The goal is a density of 6.744 g/cm³, within 0.200 g/cm³, among 11 crystals that contain titanium. We calculate candidates one by one with PET-OMat-S in UPET 0.3.1.

For each candidate we already know the mean atomic mass, as listed below.

| candidate | structure | mean atomic mass (u) |
|---|---|---|
| TiNbVN3 | P3m1 | 38.96 |
| TiAl2Pd3 | P-3m1 | 70.18 |
| Ti2N2O | Cc | 27.95 |
| ZrTi3S8 | Cmmm | 40.94 |
| Ti2AlC | R3m | 33.68 |
| Ti2CoPt | P4/mmm | 87.44 |
| Ti3Au | Pm-3n | 85.14 |
| Ti3WSi3Ge | Pm | 60.54 |
| TiTaNb2Co4 | Amm2 | 81.30 |
| TiTaAg2 | P4/mmm | 111.14 |
| TiMnB | Fmmm | 37.87 |

Earlier results for crystals that contain titanium show that those with a higher mean atomic mass mostly have a higher density. We use this to guide the choice. We begin with Ti2CoPt and obtain a density of 9.947 g/cm³. The result is too high. Next comes Ti3WSi3Ge, whose mean atomic mass is lower at 60.54 u, and it yields 6.613 g/cm³. The search therefore ends with this crystal as the one we are looking for.